Target: a density of 4.36 g/cm³ within 0.01 g/cm³ for Si3Ge5 (Pmm2). Variable: biaxial strain in the (100) plane. Calculations: r2SCAN, GPAW. Only the settings -1.5, -0.75, 0, +0.75 and +1.5 % are available for calculation.

Run 1 (−0.75 %): 4.31 g/cm³. It is known that stretching a crystal usually lowers its density. With the value too low, the search moves to −1.5 %, which gives 4.36 g/cm³. That meets the target of 4.36 g/cm³ within the tolerance, so no further run is needed.